Among 9 films with (010) faces, we look for a net spin moment per atom of 0.81 μB. A deviation of up to 0.04 μB is accepted. Candidates are calculated one by one with WC, using SIESTA. Before these calculations, the structures had been relaxed with PBE. Earlier calculations give the density of states near the Fermi level of each candidate:

| candidate | crystal structure | film | DOS within 0.2 eV of the Fermi level (states/eV per atom) |
|---|---|---|---|
| FeCo2Pt3(010) | C2/m | 3.8 Å | 1.23 |
| Fe3Co2B5(010) | – | 7 Å, Co at the surface | 0.84 |
| VWO4(010) | Cmmm | 3.4 Å | 0.70 |
| FeB(010) | – | 7 Å, Fe at the surface | 0.96 |
| FeNiB2(010) | Amm2 | 8.7 Å | 0.52 |
| Fe3Pd(010) | Cmmm | 8.4 Å | 0.79 |
| MnCoP(010) | Pnma | 6.9 Å | 0.67 |
| TiRuO4(010) | Cmmm | 13.3 Å | 0.59 |
| TiCrO4(010) | Cmmm | 9.7 Å | 0.30 |

For films with (010) faces, a higher density of states near the Fermi level mostly means a larger net spin moment per atom. We use this to choose the next candidate. First candidate: Fe3Co2B5(010). Result: 0.41 μB. Too low. We move to a higher density of states near the Fermi level and pick FeB(010), whose density of states near the Fermi level is 0.96 states/eV per atom. This gives 0.70 μB. Below the target. Next candidate: FeCo2Pt3(010), with a higher density of states near the Fermi level of 1.23 states/eV per atom. Result: 1.45 μB. Result: no match. By the search rule and the data so far, the density of states near the Fermi level should lie between 0.96 states/eV per atom and 1.23 states/eV per atom. The remaining candidates all fall outside this range. Closest result: FeB(010), with 0.70 μB.